The lattice parameter c of GeO2 (P3_121) as a function of share of O replaced by Se

Using PBEsol in the unnamed code, we look for the share of O replaced by Se at which GeO2 (P3_121) reaches a lattice parameter c of 6.18 Å, allowing a deviation of 0.20 Å. The calculations can only be run at the following settings: 0, 66.7, 83.3 and 100 %.

The first run, at 100 %, gives 7.34 Å. Since the first run, made at the end of the range, gave a value that was too high, every setting that could lower it lies on the same side. We take 66.7 % next and find 6.69 Å. We continue in the same direction to 0 %, since the last step did not go far enough, and obtain 5.69 Å. No setting meets the tolerance. The target of 6.18 Å falls between the results for the neighbouring settings 0 % and 66.7 %, and there is no setting between these two to try. Of the two, 0 % comes closer, giving 5.69 Å. Interpolating linearly, we would expect the target near 33 %.

The runs described above are listed in the next table in the order in which they were made.

| share replaced (%) | c (Å) |
|---|---|
| 100 | 7.34 |
| 66.7 | 6.69 |
| 0 | 5.69 |